The search covers 12 crystals that contain niobium, with the goal of a shear modulus of 172.2 GPa to within 5.0 GPa. Candidates are calculated one by one with PET-OMAD-S as implemented in UPET.

Values of the volume per atom for the candidates are known from earlier calculations and are collected below.

```
candidate    structure  volume per atom (Å³)
TiNbSi2Ge2          C2                14.893
HfNbN2           P-6m2                10.884
Ti2Ta2NbSi5        R3m                16.306
ZrTiNbN3          P3m1                10.519
ZrNbSiGe          Pmm2                17.178
NbBiTe4         Pmn2_1                30.262
Ta2NbN3            P-6                11.277
HfNbWC3           P3m1                11.101
Nb3V3CN5            Cm                 9.506
Ta2NbCN2            Pm                11.494
KNbS2         P6_3/mmc                19.524
NbW2            I4/mmm                16.281
```

In earlier results for crystals that contain niobium, those with a larger volume per atom mostly had a lower shear modulus. The search relies on this trend when choosing candidates.

The first calculation is made for HfNbWC3 and yields 159.6 GPa. Since the result is below the target, a crystal with a smaller volume per atom is chosen next. This is Nb3V3CN5, whose volume per atom is 9.506 Å³, and its result is 170.9 GPa. This is close enough to the target of 172.2 GPa, and the search among the crystals ends here.